## The transverse speed of sound across crystals of space group Pm-3m: locating a target value

Objective: one of 10 crystals of space group Pm-3m with a transverse speed of sound of 6.3 km/s, to within 0.1 km/s. Method: r2SCAN in VASP 6.6.1, one candidate per run.

Earlier calculations give the volume per atom of each candidate:

\begin{tabular}{lr}
\hline
candidate & volume per atom (Å³) \\
\hline
K4ICl3 & 35.1 \\
As & 19.8 \\
Ti3AlN4 & 9.3 \\
HfCr3N4 & 9.9 \\
Sb & 29.4 \\
Sc3InC & 18.8 \\
Pb4TeSe3 & 31.0 \\
Ca3GeN & 22.1 \\
Lu3TlC & 21.6 \\
Ni3PtSi8 & 13.8 \\
\hline
\end{tabular}

The selection is guided by earlier results for crystals of space group Pm-3m: in these, the transverse speed of sound mostly falls as the volume per atom rises.

Starting with Lu3TlC, the transverse speed of sound is 2.7 km/s. The value falls short of the target. Ti3AlN4, whose volume per atom is smaller at 9.3 Å³, is calculated next. It gives 6.3 km/s. As this result lies within tolerance of the target value, this crystal is the one sought.